We have 9 crystals with the wurtzite structure and want the one whose lattice parameter a is 4.207 Å, give or take 0.040 Å. Each candidate is calculated separately with WC in SIESTA 5.4.2. Here are the candidates with their mean atomic mass, which is known beforehand.

```
candidate  mean atomic mass (u)
GaP                       50.35
GaSb                      95.74
ZnSe                      72.18
CdSe                      95.69
HgTe                     164.09
GaAs                      72.32
GaN                       41.87
ZnO                       40.69
GeSn                      95.67
```

A rule of thumb from earlier work on crystals with the wurtzite structure: where the mean atomic mass is higher, the lattice parameter a is mostly larger. This guides the choice here.

The first candidate is GeSn, and its lattice parameter a comes out at 4.350 Å. We are above the target, so I chose ZnSe, which has a lower mean atomic mass (72.18 u). The calculation gives 4.016 Å. The result is below the target, so I moved to a crystal with a higher mean atomic mass, namely GaAs (72.32 u). That gives 4.017 Å. Result after three runs: no crystal found. What we computed and the rule behind the search both point to a mean atomic mass between 72.32 u and 95.67 u for the crystal we are after. Every untried candidate falls outside that range. The closest was GeSn, at 4.350 Å.